Using MACE 0.3.16 with MACE-MPA-0, candidates among 11 crystals of space group P6/mmm that contain hafnium are calculated one by one until one has a volume per atom of 22.15 Å³, within 0.30 Å³.

For each candidate the table gives the mean atomic mass, which is known beforehand.

| candidate | mean atomic mass (u) |
|---|---|
| HfCo3C2 | 63 |
| HfAl2Co3 | 68 |
| HfBe2 | 66 |
| HfFe6Ge6 | 73 |
| HfBe5 | 37 |
| HfB2 | 67 |
| HfC2 | 68 |
| HfCo3P2 | 70 |
| HfGa2 | 106 |
| HfCo6Ge6 | 74 |
| Hf | 178 |

Guide for the choice: in earlier results for crystals of space group P6/mmm that contain hafnium, mean atomic mass and volume per atom mostly rise together.

1. The first calculation, for HfCo3C2, gives 9.46 Å³.
2. To bring the value up, Hf is chosen (mean atomic mass 178 u, higher). Result: 22.28 Å³.

Close enough to 22.15 Å³, so this crystal is the answer. Stopped after two runs.